Calculations at the r2SCAN level with the unnamed plane-wave code were used to find the share of Si replaced by Ge for which the effective electron mass of Si5SnN8 (Pm) equals 0.318 mₑ to within 0.007 mₑ. Only the settings 40, 60, 80 and 100 % could be sampled in the calculations.

At 80 %, a value of 0.270 mₑ was obtained. The value was too low. To establish the direction of the change, a further run was carried out at 100 %, which gave 0.227 mₑ. Linear estimation from the last two runs gives approximately 58 %. The calculation was therefore performed at 60 %, the nearest setting available, and gave 0.314 mₑ. This is within the tolerance, and the search was therefore ended.

All runs described above are listed in the following table in the order in which they were performed.

```
share replaced (%)  electron mass (mₑ)
80                               0.270
100                              0.227
60                               0.314
```